Finding a target maximum zone-centre phonon frequency without LO shift within crystals of space group R3m

Using PET-OMAD-S in UPET, we calculate the maximum zone-centre phonon frequency without LO shift of 14 crystals of space group R3m one by one until a value of 205.93 cm⁻¹, within 20.00 cm⁻¹, is found. Values of the volume per atom are already available for all candidates from earlier calculations and are summarized in the following table.

```
candidate    volume per atom (Å³)
Si4Ge5Sn                   22.545
TiCdAs2                    24.065
AlIn4Sb5                   33.454
InB4Sb5                    20.555
MgZn3HgS5                  20.999
TaMoCN                     10.539
PdPtTe2                    22.173
Al2GaInP4                  21.546
TaNbSiC                    13.819
InB3Sb4                    21.216
LaTlAsCl                   31.006
AlGa2In2As5                24.966
Ga3InSb3As                 28.438
InBAsP                     17.905
```

For crystals of space group R3m, earlier results indicate that the maximum zone-centre phonon frequency without LO shift is mostly lower when the volume per atom is larger. The search makes use of this.

Starting with InBAsP, we obtain a maximum zone-centre phonon frequency without LO shift of 791.16 cm⁻¹. Because this is too high, the search moves to LaTlAsCl, a crystal with a larger volume per atom of 31.006 Å³. Its result is 172.49 cm⁻¹. From the last two results, a linear estimate suggests a volume per atom of about 30.298 Å³. We therefore calculate Ga3InSb3As, whose volume per atom of 28.438 Å³ is the closest left, and obtain 218.14 cm⁻¹. No further crystals need to be examined, since this one meets the target within the tolerance.